## Reaching a target lattice parameter c in B4AsP2N (Amm2) by varying the pressure

The question: at which pressure does the lattice parameter c of B4AsP2N (Amm2) reach 8.7182 Å, within 0.0090 Å? Calculations with PBEsol in VASP 6.6.1 answer it. Runs are available only at 0, 4, 8 and 12 GPa.

At 12 GPa, the first run yields 8.6055 Å.

So far the value is too low. We know that pressure usually shortens the lattice parameters. The search therefore moves to 4 GPa. The result is 8.7155 Å.

This meets the target within the tolerance. The search took two runs.